### Finding the biaxial strain in the (0001) plane that gives CaAl2Si2 (P-3m1) a desired mean nearest-neighbour distance

We want to find the biaxial strain in the (0001) plane at which CaAl2Si2 (P-3m1) has a mean nearest-neighbour distance of 2.6344 Å, to within 0.0030 Å, using PBE calculations in Quantum ESPRESSO. Calculations are available only at the following settings: 0, +1, +2 and +3 %.

A first calculation at 0 % yields 2.6188 Å. With the result too low, we can rely on a simple physical fact: stretching a crystal usually moves its atoms apart. The setting that this suggests next is +2 %, and it gives 2.6520 Å. A straight line through the last two runs reaches the target at about +0.9 %. The nearest available setting is +1 %, which gives 2.6352 Å. The result lies within the tolerance of the target value, so no further runs are needed.